In this section I look among 16 crystals of space group I4_1/amd for one whose effective hole mass is 0.4 mₑ, to within 0.1 mₑ. Each candidate was calculated in turn with PBEsol, using GPAW 26.7.0. The following table summarises the band gap of each candidate, taken from calculations carried out earlier.

```json
[
  {"candidate": "TaBO4", "band gap (eV)": 3.539},
  {"candidate": "SrAg2O2", "band gap (eV)": 1.507},
  {"candidate": "ZrSiSe4", "band gap (eV)": 0.681},
  {"candidate": "HfTiS4", "band gap (eV)": 1.090},
  {"candidate": "HfGeO4", "band gap (eV)": 4.010},
  {"candidate": "SnSiO4", "band gap (eV)": 2.283},
  {"candidate": "LuNbO4", "band gap (eV)": 3.964},
  {"candidate": "NaReO4", "band gap (eV)": 4.161},
  {"candidate": "NaBiS2", "band gap (eV)": 0.721},
  {"candidate": "TiO2", "band gap (eV)": 2.094},
  {"candidate": "InPO4", "band gap (eV)": 3.120},
  {"candidate": "LuVO4", "band gap (eV)": 2.873},
  {"candidate": "NbBS4", "band gap (eV)": 0.470},
  {"candidate": "NaAlS2", "band gap (eV)": 2.054},
  {"candidate": "HfTiSe4", "band gap (eV)": 0.762},
  {"candidate": "BSbO4", "band gap (eV)": 1.655}
]
```

To choose among the candidates, I rely on a trend seen in earlier results for crystals of space group I4_1/amd: where the band gap is larger, the effective hole mass is mostly larger as well.

The search starts with TiO2. Its effective hole mass is 1.4 mₑ.

This is too high, so I turned to a crystal with a smaller band gap: SrAg2O2, whose band gap is 1.507 eV. It gives 0.5 mₑ.

This crystal is the one sought, and two runs were enough to find it.